### Among crystals that contain silicon, a crystal with the right maximum zone-centre phonon frequency without LO shift

This search aims to find which of 16 crystals that contain silicon reaches a maximum zone-centre phonon frequency without LO shift of 417.88 cm⁻¹, to within 20.00 cm⁻¹. The calculations use rev-vdW-DF2 in CP2K 2026.2, one crystal after another. The table below gathers the volume per atom of each candidate, taken from earlier calculations.

```
candidate              volume per atom (Å³)
TiSiC2 (R3m)                          11.78
TiNiSi (half-Heusler)                 14.28
Si2SnC (Fmm2)                         19.15
Si3Ge5Pb2 (I-4m2)                     26.22
SiSn (wurtzite)                       28.17
ZrSiN2 (P4/mmm)                       11.44
SnSiO4 (Cmmm)                         10.18
CoSi2 (fluorite)                      12.78
SiGe7 (P-4m2)                         23.60
Si2GeSn (Pmm2)                        24.85
SiH2Se (P4/mmm)                       13.81
SiC (zinc blende)                     10.42
SiGe (wurtzite)                       22.06
CoSi (P2_13)                          10.78
Ca2SiO4 (I4/mmm)                      10.81
TiTaSiGe (Pmmm)                       15.92
```

In earlier calculations on crystals that contain silicon, a larger volume per atom has mostly been accompanied by a lower maximum zone-centre phonon frequency without LO shift, which gives the search a sensible direction.

1. The search starts with SnSiO4, which gives 797.87 cm⁻¹.
2. That is too high, so the next candidate should have a larger volume per atom: Si2SnC, with 19.15 Å³. It gives 670.99 cm⁻¹.
3. Since the value is above the target, the search moves to a crystal with a larger volume per atom, namely Si2GeSn (24.85 Å³), which gives 430.62 cm⁻¹.

The result sits close enough to the target to settle the matter, and the search ends with this crystal after three runs.